Tuning the mean nearest-neighbour distance of GaN (wurtzite) by biaxial strain in the (11-20) plane

At which biaxial strain in the (11-20) plane does the mean nearest-neighbour distance of GaN (wurtzite) come to 1.959 Å, within 0.001 Å? Calculations with Stillinger-Weber in LAMMPS 22 Jul 2025 answer this. Runs are available only at the following settings: -1.2, 0, +1.2 and +2.4 %.

At 0 %, the starting point, the result is 1.954 Å. At this point the value is too low. We know that stretching a crystal usually moves its atoms apart. Following that, the next choice is +1.2 %, and the result is 1.959 Å. The result lies within the tolerance, and the search is finished.